Among 11 crystals with the cubic perovskite structure, which one reaches a lattice parameter a of 3.87 Å within 0.05 Å? The lattice parameter a is calculated for a single candidate at a time, using PET-OMat-S in UPET.

The mean atomic mass needs no new calculation. The values for all candidates are these:

```
candidate  mean atomic mass (u)
HfGeO3                    59.82
YFeTe3                   105.51
KNiF3                     30.96
CsCdF3                    60.46
KCrH3                     18.82
RbBiO3                    68.49
CaSnO3                    41.36
SrMoO3                    46.31
LaCoO3                    49.17
KNbSe3                    73.78
YMnS3                     48.00
```

To choose the next candidate, we rely on a trend seen in earlier results for crystals with the cubic perovskite structure: a higher mean atomic mass mostly comes with a larger lattice parameter a.

For the first candidate, SrMoO3, the calculation gives 4.07 Å.

The result is above the target, so we pick a crystal with a lower mean atomic mass. KNiF3, at 30.96 u, gives 4.07 Å.

That is too high, so next comes a crystal with a lower mean atomic mass: KCrH3, whose mean atomic mass is 18.82 u. It gives 3.90 Å.

So this is the crystal in question, and no further candidates need to be checked.